**The strain along [010] under uniaxial stress that gives BaSrTi2O6 (Amm2) a chosen minimum direct gap**

The question here is at which strain along [010] under uniaxial stress the minimum direct gap of BaSrTi2O6 (Amm2) reaches 2.45 eV, within 0.02 eV. It is answered with PBE calculations in GPAW 26.7.0. For this question the available runs cover -1.5, 0, +1.5 and +3 % only.

The opening run is made at 0 % and comes out at 2.26 eV. This is too low, and since a single run does not show which way to go, a second one is made at +3 %, giving 2.11 eV. This went the wrong way. At -1.5 %, on the other side, the result is 2.45 eV. The result lies within the allowed deviation from the target, so the search ends after three runs.